I looked for the biaxial strain in the (010) plane at which the density of Pt2SiGe (P2_1/m) reaches 13.24 g/cm³, within 0.02 g/cm³, by calculating it with PBEsol in GPAW. Only -1.5, 0, +1.5 and +3 % can be used as settings.

Starting at 0 %, I obtain 13.07 g/cm³.
The value so far is too low. Since stretching a crystal usually lowers its density, I moved to −1.5 %, which gave 13.23 g/cm³.
This falls within the tolerance, which ends the search after two runs.